**Which of the crystals that contain germanium has the mean nearest-neighbour distance we want?**

Among 9 crystals that contain germanium, we want one whose mean nearest-neighbour distance comes to 2.4810 Å, within 0.0300 Å. The calculations use MACE-MPA-0 in MACE, one candidate at a time.

The table below lists the mean atomic mass of each candidate, which we already know.

| candidate | mean atomic mass (u) |
|---|---|
| Y2SiGeO7 (Pm) | 35.5 |
| TiSiGeO6 (P2) | 27.2 |
| GeSn2C (Pm) | 80.5 |
| ZrGeO3 (Amm2) | 42.4 |
| GeSb2Te4 (I-4m2) | 118.1 |
| MgZn2GeO4 (Cm) | 36.5 |
| Si2Ge3Sn (Cm) | 65.5 |
| Li2GeC (P6_3/mmc) | 24.6 |
| Ni4Si3Ge (Pm) | 49.0 |

Earlier results tell us something useful about crystals that contain germanium: when the mean atomic mass is higher, the mean nearest-neighbour distance is mostly larger as well. This guides which candidate we pick.

1. The first candidate is Y2SiGeO7, which gives 1.7871 Å.
2. We are below the target, which points to a higher mean atomic mass. The next candidate is GeSn2C, with a mean atomic mass of 80.5 u, and it gives 2.2753 Å.
3. That is too low, so next we try a crystal with a higher mean atomic mass: GeSb2Te4, whose mean atomic mass is 118.1 u. It gives 3.0013 Å.

This search ends without finding the crystal we wanted. According to the results so far and the rule we used to choose candidates, its mean atomic mass should lie between 80.5 u and 118.1 u. None of the untried candidates has a mean atomic mass in that range. Over all three runs, the closest result was the one for GeSn2C, at 2.2753 Å.